Question: at which thickness of a film with (110) faces does the work function of CoCu2 (I4/mmm) reach 4.245 eV, within 0.002 eV? Calculations with revPBE in SIESTA 5.4.2 are used to answer it. Prior to the calculations, each structure was relaxed with PBEsol. Runs are available only at 3.5, 5.2, 6.9 and 8.7 Å.

Starting at 3.5 Å yields 4.423 eV. Run one was made at the end of the range and returned too high a value. That leaves settings on one side only. 5.2 Å comes next and gives 4.286 eV. Right direction, but short of the target. Going on to 6.9 Å gives 4.245 eV. That is within tolerance of the target, so the search stops here.